W3SeS5 (single layer): the strain along a shortest lattice vector under uniaxial stress required for a prescribed band gap

The aim was to find the strain along a shortest lattice vector under uniaxial stress that brings the band gap of W3SeS5 (single layer) to 2.207 eV, within a tolerance of 0.010 eV, on the basis of HSE06@PBE calculations carried out in GPAW 26.7.0. Prior to these calculations, all structures were relaxed with r2SCAN. Runs can be carried out only at 0, +0.75, +1.5 and +2.25 %, with no intermediate settings.

We began at +0.75 %, which yields 2.289 eV. The result lies above the target. Because the direction of change is not yet known, a second run at +2.25 % was performed, which gives 2.136 eV. According to a linear estimate from the last two runs, the target is reached at about +1.55 %. At +1.5 %, the closest available setting, we find 2.213 eV. This value is within the tolerance, so the search ends after three runs.